### The biaxial strain in the (0001) plane that gives ScAgSe2 (P-3m1) a chosen mean nearest-neighbour distance

At what biaxial strain in the (0001) plane does the mean nearest-neighbour distance of ScAgSe2 (P-3m1) come to 2.723 Å, within a tolerance of 0.001 Å? Calculations with AM05 in ABINIT are used to find out. Calculations for this entry are available only at -0.75, 0, +0.75 and +1.5 %.

A first calculation at +0.75 % returns 2.738 Å.

The value so far is too high, and since stretching a crystal usually moves its atoms apart, the next setting to try is -0.75 %, which gives 2.723 Å. The result lies within the allowed deviation from the target, so the search ends after two runs.